Goal: pick, from 15 crystals that contain lead, a crystal with a maximum zone-centre phonon frequency without LO shift of 563.58 cm⁻¹ within 20.00 cm⁻¹. The maximum zone-centre phonon frequency without LO shift comes from LDA runs in CP2K, one candidate at a time. We already know the bulk modulus of each candidate from earlier calculations, listed here.

```
candidate                  bulk modulus (GPa)
SiGe2Pb (Pmm2)                             62
YCu2Pb (Heusler)                           95
CdPbI4 (P3m1)                              18
SnPb3S4 (Pm-3m)                            66
Si3PbC4 (P3m1)                            192
PbTiO3 (cubic perovskite)                 207
Si5Sn2Pb (P-42m)                           70
PbTe (rock salt)                           49
CaPbO3 (R-3)                              123
ZnPbP2 (I-42d)                             71
HgPb3Te3S (Pmm2)                           41
SnPbSeS (R3m)                              61
Si5Pb (P3m1)                               79
CdPbTeSe (R3m)                             60
SnPb2SeS2 (I4/mmm)                         63
```

Among crystals that contain lead, those with a higher bulk modulus mostly have a higher maximum zone-centre phonon frequency without LO shift, according to earlier results. We use this to choose the next candidate.

The search begins with SiGe2Pb. Its maximum zone-centre phonon frequency without LO shift comes out at 352.94 cm⁻¹. To raise the value, we pick a crystal with a higher bulk modulus, YCu2Pb at 95 GPa. It gives 174.69 cm⁻¹. Contrary to the guiding rule, YCu2Pb lands further from the target. The bulk modulus does not decide the outcome alone, and we go on. To raise the value, we pick a crystal with a higher bulk modulus, Si3PbC4 at 192 GPa. It gives 915.49 cm⁻¹. Above target. Next comes CaPbO3, with a lower bulk modulus (123 GPa), and the result is 557.05 cm⁻¹. This crystal fits the target of 563.58 cm⁻¹, and the search stops here.